# Volume per atom of BiSb3Te5Se (Cm) as a function of biaxial strain in the (100) plane

Problem: find the biaxial strain in the (100) plane for which the volume per atom of BiSb3Te5Se (Cm) equals 30.800 Å³ within a tolerance of 0.070 Å³. Calculations use MACE-MPA-0+D3(BJ) in MACE 0.3.16. Consider only -2.4, -1.2, 0, +1.2 and +2.4 %, since runs at any other setting are not possible here.

The run at 0 % returns 31.252 Å³. The current result is too high. It is known that stretching a crystal usually gives it more volume. The search therefore moves to −2.4 %, which gives 30.618 Å³. A straight line through the last two runs reaches the target at about −1.7 %. The nearest available setting is −1.2 %, which gives 30.954 Å³. Result. Between −2.4 % and −1.2 % there is no further setting, and the target 30.800 Å³ lies between their results. Neither is within the tolerance. The best available choice is −1.2 %, which gives 30.954 Å³. Interpolating linearly, the target corresponds to about −1.7 %.